This section describes a search for the strain along [11-20] under uniaxial stress that brings the transverse strain of SiGe2Sn (P3m1) to 0.646 %, within a tolerance of 0.070 %. All runs used LDA in VASP 6.6.1. Runs could be performed only at -3, -1.5, +1.5 and +3 %.

A first run at -1.5 % gives 0.336 %. Our value is too low. We know that a crystal that is stretched in one direction usually shrinks across it, so the next setting to try is -3 %, and it yields 0.671 %. The result falls within the tolerance, which completes the search after two runs. Between the runs, an interpolated estimate for exactly 0.646 % is about -2.89 %.